### SnO2 (Pa-3): share of Sn replaced by Ti required for a given lattice parameter a

Problem: at which share of Sn replaced by Ti does the lattice parameter a of SnO2 (Pa-3) reach 4.85 Å, within 0.01 Å? Calculations with PBEsol in GPAW 26.7.0 answer this. The set of settings for which results can be obtained is limited to 0, 25, 50, 75 and 100 %.

The first run, at 0 %, gives 5.10 Å.

The first run used a setting at one end of the range, and its value was too high. Only settings on one side remain, so the next run uses 25 %. It gives 5.04 Å.

Right direction, too short a step. The next run, at 75 %, gives 4.92 Å.

The value moved toward the target but did not reach it. Going further, to 100 %, gives 4.85 Å.

The tolerance is met, so no further run is needed.